I was looking for one among 12 crystals that contain gallium with a maximum zone-centre phonon frequency without LO shift of 465.38 cm⁻¹, to within 20.00 cm⁻¹. Each candidate was calculated in turn in CP2K using LDA. Earlier calculations had given the volume per atom for every candidate, listed below.

| candidate | structure | volume per atom (Å³) |
|---|---|---|
| Al2GaInSb4 | P-4m2 | 29.48 |
| GaBO3 | R-3c | 8.45 |
| GaAlP2 | P-4m2 | 19.87 |
| Ga2AsP | R3m | 20.93 |
| GaIn3Se4 | I-42m | 24.79 |
| GaN | P-6m2 | 12.95 |
| GaAs | R-3m | 22.49 |
| GaAlAs2 | P3m1 | 22.26 |
| AlGaIn2Bi2As2 | Pmm2 | 28.96 |
| ZnAlGaSe4 | I-4 | 22.92 |
| GaSb3N4 | P-43m | 16.49 |
| Al2GaInN4 | P-4m2 | 11.58 |

I relied on a trend seen in earlier results for crystals that contain gallium: a larger volume per atom mostly came with a lower maximum zone-centre phonon frequency without LO shift.

The first candidate was ZnAlGaSe4, and its maximum zone-centre phonon frequency without LO shift came out as 374.98 cm⁻¹. That was too low, so I took a crystal with a smaller volume per atom next: Ga2AsP, with a volume per atom of 20.93 Å³. It gave 361.46 cm⁻¹. The step to Ga2AsP led away from the target, against expectation, so the volume per atom did not tell the whole story. The search continued. Since the value was too low, I went for GaSb3N4, with a smaller volume per atom of 16.49 Å³. It came out at 455.16 cm⁻¹. That matched the target of 465.38 cm⁻¹ within the tolerance, which made this crystal the answer.